### Determination of the strain along [0001] under uniaxial stress at which SiC (P6_3mc) attains a prescribed lattice thermal conductivity at 300 K

For SiC (P6_3mc), the strain along [0001] under uniaxial stress is sought at which the lattice thermal conductivity at 300 K amounts to 325.8 W/(m K), with a tolerance of 2.0 W/(m K). Calculations with PET-OMAD-S in UPET serve to find it. The settings open to calculation are restricted to -0.8, 0, +0.8 and +1.6 %.

The search is begun at 0 %, where 356.3 W/(m K) is obtained.

The value obtained is too high. To establish which way to go, a further run is carried out at +1.6 %, which yields 327.0 W/(m K). With this result the target of 325.8 W/(m K) is reached within the tolerance, and the search is ended.